## Adjusting pressure to reach a chosen band gap in RbIn2AgBr8 (P-1)

Goal: a band gap of 1.416 eV (tolerance 0.007 eV) for RbIn2AgBr8 (P-1), by adjusting the pressure. Method: r2SCAN in GPAW 26.7.0. Only the settings 0, 1, 2 and 4 GPa are open to me for calculations.

I began with a run at 0 GPa, which gave 1.278 eV. I started at the end of the available range and got a value that was too low. That leaves only the settings on one side, and I continued with 1 GPa, which gave 1.312 eV. From a straight line through the last two runs I expected the target near 4.1 GPa. The run at 4 GPa, the nearest setting, gave 1.417 eV. The result lies within the tolerance of the target, so no further runs are needed.